Target lattice parameter c of Si3Ge3N8 (Imm2) and the corresponding share of Ge replaced by Hf

The question is at which share of Ge replaced by Hf the lattice parameter c of Si3Ge3N8 (Imm2) comes to 8.0552 Å, within 0.0400 Å. It was answered by calculations with PBE using GPAW. The settings available for the runs are limited to 0, 33.3, 66.7 and 100 %.

At 100 %, the first calculation yielded 8.9298 Å. Since the first run, at the outermost setting, gave too high a value, only one direction was left open. Accordingly, 33.3 % was examined next, and 8.2307 Å was obtained.

Continuing in the same direction, a run was made at 0 %, which yielded 8.0680 Å. The target of 8.0552 Å was thus met within the tolerance, and no further runs were made.